Task: find the share of Te replaced by S that brings the mean nearest-neighbour distance of Bi2Sb2Te3Se3 (Cm) to 2.74 Å. The result may deviate by 0.01 Å. We compute with SevenNet-l3i5+D3(BJ) in SevenNet 0.13.0. Only the following settings can be computed: 0, 33.3, 66.7 and 100 %.

A run at 66.7 % comes first. It returns 2.78 Å. The value is too high. With one run, the direction is unclear. We add a run at 0 %, with result 2.90 Å. Draw a straight line through the last two points. It meets the target near 89 %. At 100 %, the closest setting, we get 2.74 Å. The target of 2.74 Å is met within the tolerance. The search stops here.